Search over biaxial strain in the (001) plane for a target mean nearest-neighbour distance of NbIr2RuO8 (Cmm2)

For NbIr2RuO8 (Cmm2), the biaxial strain in the (001) plane is sought at which the mean nearest-neighbour distance equals 1.9960 Å to within 0.0006 Å. The runs were made in SevenNet 0.13.0 with SevenNet-l3i5. Calculations can be carried out only at the following settings: -1, -0.5, 0, +0.5 and +1 %.

A first run was made at 0 %, giving 1.9901 Å.

It is known that stretching a crystal usually moves its atoms apart. As the current value is too low, +0.5 % is chosen for the next run, and a value of 1.9931 Å is obtained.

A linear estimate from the last two runs places the target near +0.98 %. The closest available setting is +1 %, where 1.9961 Å was obtained.

With 1.9961 Å at +1 %, the target is reached within the tolerance after three runs.